**Choosing the share of Cl replaced by Br to tune the maximum zone-centre vibration frequency of AgCl (rock salt)**

Using the unnamed code and r2SCAN, we sought the share of Cl replaced by Br at which the maximum zone-centre vibration frequency of AgCl (rock salt) comes to 162.30 cm⁻¹, with a tolerance of 2.00 cm⁻¹. The possible settings are 0, 25, 50, 75 and 100 %, and no others.

At 100 %, the starting value is 129.58 cm⁻¹.

Since the first run was already at an end of the range and came out too low, all remaining settings lie on one side. 75 % is next and gives 140.86 cm⁻¹.

From a straight line through the last two runs, the estimate is 27 %. The run at 25 %, nearest to it, gives 168.40 cm⁻¹.

The target lies between the results at 25 % and 75 %, so the next run is at 50 %. It gives 157.57 cm⁻¹.

No setting meets the target. 25 % and 50 % are neighbouring settings whose results bracket 162.30 cm⁻¹, but neither is within tolerance. The closest is 50 %, with 157.57 cm⁻¹, and a straight line between the two reaches the target at about 39 %.